### Controlling the mean nearest-neighbour distance of ZrTiO4 (Pmmm) through the strain along [001] under uniaxial stress

The question addressed here was at which strain along [001] under uniaxial stress the mean nearest-neighbour distance of ZrTiO4 (Pmmm) would equal 2.0267 Å to within 0.0004 Å. It was answered with PBE calculations in VASP. The grid of settings comprised -1, 0, +1 and +2 % only.

The first run, at 0 %, gave 2.0217 Å.

The result was too low. It is known that stretching a crystal usually moves its atoms apart. The search therefore moved to +2 %, and this run gave 2.0266 Å.

With this result inside the tolerance, the search ended.